### Effect of pressure on the lattice parameter b of NbWMoSi6 (Imm2)

At what pressure does the lattice parameter b of NbWMoSi6 (Imm2) come to 7.960 Å, within 0.004 Å? Calculations with MACE-MPA-0 in MACE 0.3.16 answer this. Values exist only at 0, 2, 4 and 8 GPa, with no intermediate settings.

The first run, at 0 GPa, gives 7.978 Å.

The value so far is too high. Since pressure usually shortens the lattice parameters, the next run uses 2 GPa, which gives 7.959 Å. This meets the target within the tolerance and concludes the search.